The search covers 10 crystals of space group Pnma for a density of 6.479 g/cm³, within 0.100 g/cm³. Each candidate is run separately with r2SCAN+rVV10 in VASP.

Below, the mean atomic mass of each candidate, known in advance.

```
candidate	mean atomic mass (u)
GeSe	75.80
BiIO	117.29
SnICl	93.69
SnSe	98.84
SnCl2	63.20
BiSBr	106.98
ZrO2	41.07
Sb2Se3	96.09
SbSI	93.57
Bi2Te3	160.15
```

Earlier results for crystals of space group Pnma show that a higher mean atomic mass mostly goes with a higher density, which guides the choice.

1. First candidate: SnSe, with a density of 6.044 g/cm³.
2. Since the result falls short of the target, the next candidate is chosen with a higher mean atomic mass. This is BiIO, with a mean atomic mass of 117.29 u, and its calculation yields 7.654 g/cm³.
3. From the last two results, a straight line points to a mean atomic mass near 103.82 u. BiSBr is nearest among those left, with 106.98 u, and gives 6.491 g/cm³.

The result meets the target of 6.479 g/cm³, which ends the search with this crystal.